Selection of a crystal with a target band gap from crystals of space group Amm2

Which of 8 crystals of space group Amm2 has a band gap of 3.37 eV, within 0.10 eV? The candidates are calculated one by one with PBEsol in Elk. The crystal structures used here had previously been relaxed with PBE.

Prior to the search, the mean atomic mass of each candidate is known. These values are given below.

<table>
<tr><th>candidate</th><th>mean atomic mass (u)</th></tr>
<tr><td>PbZrO3</td><td>69.3</td></tr>
<tr><td>Ta2MoCN2</td><td>83.0</td></tr>
<tr><td>Ga3InSb2As2</td><td>89.7</td></tr>
<tr><td>Ba2TiSnO6</td><td>53.7</td></tr>
<tr><td>K4Ag2AsP</td><td>59.8</td></tr>
<tr><td>Ga3InAs4</td><td>78.0</td></tr>
<tr><td>SrZrO3</td><td>45.4</td></tr>
<tr><td>Ta2NbCN2</td><td>82.5</td></tr>
</table>

The choice is guided by earlier results for crystals of space group Amm2, in which those with a higher mean atomic mass mostly have a smaller band gap.

The first crystal calculated is PbZrO3, with the result 2.61 eV. With the value too low, Ba2TiSnO6 is chosen next for its lower mean atomic mass of 53.7 u. Its result is 1.81 eV. The result for Ba2TiSnO6 moved away from the target, contrary to the rule of thumb, so the mean atomic mass is evidently not the only factor. The search continues. With the value too low, SrZrO3 is chosen next for its lower mean atomic mass of 45.4 u. Its result is 3.34 eV. This identifies the crystal sought, after three runs.